### Setting the density of CuBi (NiAs type) with the strain along [1-100] under uniaxial stress: a worked example

We want the density of CuBi (NiAs type) to equal 10.264 g/cm³, within 0.006 g/cm³. The setting we vary is the strain along [1-100] under uniaxial stress. Each run is a PBE calculation in GPAW. Only the following settings can be chosen for a run: 0, +1.2, +2.4 and +3.6 %.

Our starting point is 0 %. There the calculation gives 10.300 g/cm³.

The current value is too high. Here the physics helps, since stretching a crystal usually lowers its density. The next setting is therefore +1.2 %. It gives 10.267 g/cm³.

This is within the tolerance. So the search stops here.